**Exercise: screening crystals of space group Pmn2_1 that contain germanium for a chosen density of states near the Fermi level**

Which of 12 crystals of space group Pmn2_1 that contain germanium has a density of states near the Fermi level of 0.136 states/eV per atom, within 0.020 states/eV per atom? I calculate the density of states near the Fermi level with LDA in FLEUR MaX-R8.1, one candidate at a time. All calculations start from structures relaxed with another method, PBEsol.

The following table gives the known mean atomic mass of every candidate.

```
candidate	mean atomic mass (u)
Pd2SiGe	78
Pt2SiGe	123
Ru2SiGe	76
TiPdGe2	75
NiPdGe2	78
TiIrGe2	96
NiIrGe2	99
TiNiGe2	63
NiPtSiGe	89
TiCoGe2	63
NiPtGe2	100
PtIrSiGe	122
```

In earlier results for crystals of space group Pmn2_1 that contain germanium, the mean atomic mass and the density of states near the Fermi level mostly move in opposite directions: a higher mean atomic mass usually means a lower density of states near the Fermi level. I let this guide the search.

I start with Pd2SiGe. The calculation gives 0.252 states/eV per atom. This is too high, so I take a crystal with a higher mean atomic mass next: NiPtSiGe, whose mean atomic mass is 89 u. It gives 0.266 states/eV per atom. The result for NiPtSiGe moved away from the target, against the rule of thumb, so mean atomic mass is not all that counts. I continue the search. Since the value is too high, I move to NiPtGe2, whose mean atomic mass is higher at 100 u. The result is 0.306 states/eV per atom. This does not follow the rule of thumb: the result for NiPtGe2 is further from the target. So mean atomic mass is not everything, and the search goes on. Since the value is too high, I move to PtIrSiGe, whose mean atomic mass is higher at 122 u. The result is 0.144 states/eV per atom. That fits 0.136 states/eV per atom within the tolerance, and the search ends after four runs.